One at a time, 9 lead-doped crystals are calculated with PET-OMAD-S in UPET until one gives a change in volume per atom of 3.494 % within 0.100 %.

Previously calculated values of the distance to the site's neighbours for all candidates are collected in the table that follows.

```
candidate    crystal structure                      defect  mean distance to neighbours (Å)
Ti3Co3SiGe2                P-6  Pb-doped, cell of 27 atoms                            2.645
CsBi2              cubic Laves  Pb-doped, cell of 24 atoms                            3.390
Hf2Ti6CN7               I4/mmm  Pb-doped, cell of 32 atoms                            2.347
Li4InAgSn2                R-3m  Pb-doped, cell of 32 atoms                            2.926
InNi                    P6/mmm  Pb-doped, cell of 36 atoms                            2.621
Cd6SnSb                 P4/mmm  Pb-doped, cell of 32 atoms                            3.173
Zr5Ga3O               P6_3/mcm  Pb-doped, cell of 36 atoms                            2.846
TiTaAl4                   Amm2  Pb-doped, cell of 36 atoms                            2.900
NaLiTaNbO6                  R3  Pb-doped, cell of 40 atoms                            2.527
```

Among lead-doped crystals, a larger distance to the site's neighbours has mostly gone with a smaller change in volume per atom in earlier results. The choice of candidates follows this trend.

Starting with Pb-doped InNi yields 0.399 %. A smaller distance to the site's neighbours is needed, and Pb-doped Hf2Ti6CN7 (2.347 Å) is calculated next, returning 4.329 %. Following a straight line through the last two results points to a distance to the site's neighbours of roughly 2.405 Å. The nearest candidate, Pb-doped NaLiTaNbO6 with 2.527 Å, gives 2.732 %. Combining the completed calculations with the search criterion places the distance to the site's neighbours of the sought crystal between 2.347 Å and 2.527 Å. None of the untested candidates lies within this window. Among the crystals computed so far, Pb-doped NaLiTaNbO6 came closest, with 2.732 %.